For Mo4SeS7 (P3m1), we seek the pressure at which the band gap comes to 0.545 eV within 0.010 eV, using PBE+D3(BJ) calculations in VASP. Calculations are available only at 0, 1, 2, 3 and 4 GPa, so the answer must be chosen from these settings.

A first calculation at 4 GPa yields 0.384 eV. A value below the target at the extreme first setting leaves only the settings on one side. Of these, 3 GPa comes next and yields 0.432 eV. A straight line through the two latest results gives about 0.6 GPa for the target. The nearest available setting, 1 GPa, yields 0.547 eV. This meets the target of 0.545 eV within the tolerance, and no further runs are needed.